Tuning the Fermi velocity of InAg3 (Cu3Au type) by biaxial strain in the (110) plane

Using revTPSS in VASP, we look for the biaxial strain in the (110) plane at which the Fermi velocity of InAg3 (Cu3Au type) comes to 12.395 ×10⁵ m/s, with a tolerance of 0.010 ×10⁵ m/s. The calculations are possible at 0, +0.5, +1 and +1.5 % and at no other setting.

We start at 0 % and obtain 12.546 ×10⁵ m/s.

I start at one end of the range, and the result is too high. This leaves settings on one side only. With +1 %, the value becomes 12.400 ×10⁵ m/s. This result, 12.400 ×10⁵ m/s at +1 %, lies close enough to 12.395 ×10⁵ m/s, and we stop after two runs.